Share of Sn replaced by Si required for a target volume per atom in SnO2 (rutile)

This section determines the share of Sn replaced by Si for which SnO2 (rutile) has a volume per atom of 10.991 Å³, with a tolerance of 0.200 Å³. The calculations were done with VASP at the r2SCAN level. Calculations are available only at the following settings: 0, 25, 50, 75 and 100 %.

The first run, at 0 %, gives 12.146 Å³. Run 1 was made at an extreme setting. Its result exceeds the target, which leaves the settings on one side as the only candidates. 50 % follows and yields 9.978 Å³. A linear estimate from the last two points puts the target near 27 %. The run at 25 %, the closest available setting, gives 11.014 Å³. The result is within the tolerance, so no further runs are needed. Total: three runs.